The thickness of a film with (10-10) faces giving MgSc2N (P6_3/mmc) a surface energy of 1.464 J/m² (within 0.003 J/m²) is sought. Each run uses r2SCAN in the unnamed plane-wave code. Runs are available only at 5.5, 8.3, 11.1 and 13.9 Å.

At 5.5 Å: 1.364 J/m². Result of the first run is below the target. That run already sat at the limit of the range, so the search can only move one way. 11.1 Å gives 1.470 J/m².

Since the target falls between 5.5 Å and 11.1 Å, the next run is at 8.3 Å. It gives 1.462 J/m². That meets the tolerance. No further runs needed.